Targeting a given substitution energy within bismuth-doped crystals

The candidates are 10 bismuth-doped crystals, and the target is a substitution energy of 2.3 eV, within 0.3 eV. Calculations with PBEsol in the unnamed plane-wave code treat them one at a time. The table below lists the distance to the site's neighbours of every candidate, taken from earlier calculations.

| candidate | crystal structure | defect | mean distance to neighbours (Å) |
|---|---|---|---|
| Pt2SiGe | P2_1/m | Bi-doped, cell of 32 atoms | 2.8417 |
| Mo3Sn | Pm-3n | Bi-doped, cell of 32 atoms | 2.8658 |
| SnPbSe2 | P1 | Bi-doped, cell of 24 atoms | 2.9866 |
| TiNb2N3 | Cmcm | Bi-doped, cell of 24 atoms | 2.3873 |
| Ti3NbCN3 | R3m | Bi-doped, cell of 32 atoms | 2.2974 |
| TiTaNb2N4 | P3m1 | Bi-doped, cell of 32 atoms | 2.3806 |
| Cu2GeS3 | Imm2 | Bi-doped, cell of 30 atoms | 2.6544 |
| Mg2HfGeO6 | R3 | Bi-doped, cell of 40 atoms | 2.2308 |
| SrNiCuAs2 | I-4m2 | Bi-doped, cell of 25 atoms | 2.6717 |
| CdSnO3 | Pnma | Bi-doped, cell of 40 atoms | 2.1838 |

Earlier results for bismuth-doped crystals show that those with a larger distance to the site's neighbours mostly have a lower substitution energy, and this guides the choice of candidates.

Bi-doped Mo3Sn comes first and gives 1.7 eV.

A value that is too low calls for a smaller distance to the site's neighbours, so Bi-doped Pt2SiGe, whose distance to the site's neighbours is 2.8417 Å, is calculated next, giving 2.2 eV.

This is the crystal sought, and the search ends.